**Identification of a crystal with a specified volume per atom among crystals that contain selenium**

Among 9 crystals that contain selenium, the one with a volume per atom of 21.194 Å³, within 0.500 Å³, is sought. The volume per atom is calculated with PBE in the unnamed code for one candidate at a time. Known values of the mean atomic mass for the candidates are collected in the table below.

| candidate | mean atomic mass (u) |
|---|---|
| SbSe2 (P6mm) | 93.23 |
| MgSe3 (Cu3Au type) | 65.30 |
| BaCd3Se4 (P4/mmm) | 98.81 |
| Zr2Pd2Se (P6/mmm) | 94.85 |
| Hf3SnSe8 (P2/m) | 107.16 |
| ZnSe3 (Pmmn) | 75.57 |
| HgSe (zinc blende) | 139.78 |
| Zn2BeSe3 (I-4m2) | 62.78 |
| Bi2Se3 (P4mm) | 130.97 |

In earlier results for crystals that contain selenium, the volume per atom is mostly larger when the mean atomic mass is higher. The selection of candidates is based on this.

The calculation of ZnSe3 is carried out first and gives 32.843 Å³.

A lower mean atomic mass is sought in the next candidate because the last result lies above the target. This leads to Zn2BeSe3, with 62.78 u, which gives 21.364 Å³.

With this result inside the tolerance, the crystal is identified as the one sought, after two runs.